# Picking one of the crystals that contain aluminium by its volume per atom

Out of 11 crystals that contain aluminium, which has a volume per atom of 27.3 Å³, within 0.4 Å³? I computed candidates one after another with PBE in VASP 6.6.1. Each candidate's mean atomic mass is known in advance:

```
candidate	mean atomic mass (u)
SmAl8Fe4 (I4/mmm)	45.4
Al2GaAs2P (Cm)	50.8
Sc3Al2BN6 (P3m1)	23.6
Al5InAsP5 (R3)	40.0
AlGaIn2P4 (R3m)	56.3
Al2CuMo2 (I4mm)	61.9
SrAl3Ga (Cccm)	47.7
Al5Cu2Ag2Rh (Cm)	58.1
Al3Mo (I4/mmm)	44.2
Al3Co (R-3m)	35.0
Al4Ga2Sb4AsP (P3m1)	70.0
```

For crystals that contain aluminium, previous calculations show mean atomic mass and volume per atom mostly rising together: a higher mean atomic mass, a larger volume per atom. The choice follows from that. First up: Al5InAsP5, giving 22.1 Å³. Fell short. Next, Al2GaAs2P, whose mean atomic mass is higher at 50.8 u, gives 22.6 Å³. Too low. A higher mean atomic mass should help, so the next candidate is Al2CuMo2, with a mean atomic mass of 61.9 u. It gives 14.7 Å³. That went against the rule of thumb: Al2CuMo2 is further from the target, so more than the mean atomic mass matters. As the value fell short of the target, Al4Ga2Sb4AsP, whose mean atomic mass is higher at 70.0 u, was calculated next and gave 27.3 Å³. This crystal fits, so the search stops.